We search 9 crystals of space group Pmm2 for a formation energy of -2.0350 eV/atom within 0.0800 eV/atom, running r2SCAN in GPAW on one candidate after another.

We have the mean atomic mass for all candidates in advance, as listed here.

```
candidate   mean atomic mass (u)
Ba2CdGeO5                   60.0
SiGe3O8                     31.2
Ti3WSi2Ge2                  66.1
TaPb2BiO6                   90.0
TaNb3P4                     72.9
In4CuAg3                   105.8
TiTa2VSi4                   71.6
GeSnPb3C3                  106.1
IrRu3                      123.9
```

The choice draws on earlier results for crystals of space group Pmm2: where the mean atomic mass is higher, the formation energy is mostly higher as well.

1. The first candidate is TiTa2VSi4, with a formation energy of -0.3231 eV/atom.
2. Above target. Next comes SiGe3O8, with a lower mean atomic mass (31.2 u), and the result is -2.0470 eV/atom.

This crystal satisfies the target of -2.0350 eV/atom within the tolerance, and the search closes after two runs.